Target volume per atom of MgZnAl4O8 (F-43m): scan over biaxial strain in the (111) plane

Calculations with rigid-ion Morse in LAMMPS were run for MgZnAl4O8 (F-43m) to find the biaxial strain in the (111) plane giving a volume per atom of 9.589 Å³, within 0.020 Å³. Only the settings -2, -1, 0, +1 and +2 % were accessible to the calculations.

We started at 0 %, which gave 9.356 Å³. The next setting followed from physics: stretching a crystal usually gives it more volume. As the value was too low, we ran +2 %, which gave 9.600 Å³. The search ended at +2 %, where the result of 9.600 Å³ met the target. It had taken two runs. Interpolation between the runs placed the exact value of 9.589 Å³ at about +1.91 %.